This search finds the share of Nb replaced by Zr that brings the lattice parameter a of Nb3Al (Pm-3n) to 5.196 Å, with a tolerance of 0.003 Å. All runs were done with PBEsol in GPAW. Only the settings 0, 4.17, 8.33 and 16.67 % can be used here, so any value in between has to be judged from these runs.

A first calculation at 0 % returns 5.140 Å. We began at the edge of the range of settings, and the value fell short. The search can only continue on the remaining side, and the next candidate is 4.17 %, giving 5.154 Å. Drawing a straight line through the last two results, the target falls at about 16.7 %. The nearest setting we can use is 16.67 %. It gives 5.194 Å. That meets the target within the tolerance, which ends the search after three runs.